The question is at which biaxial strain in the (0001) plane the strain normal to the plane of MnFe2Ni9 (P-3m1) reaches 0.778 %, within 0.200 %. Calculations with PBEsol in VASP 6.6.1 answer it. The set of accessible settings is limited to -3, -1.5, +1.5 and +3 %.

The first run is made at +3 %. It gives −1.672 %.

Status: the value is too low. Known relation: a crystal that is stretched in a plane usually gets thinner across it. Next setting: −1.5 %. Result: 0.854 %. The tolerance is met. The search concludes with two runs in total.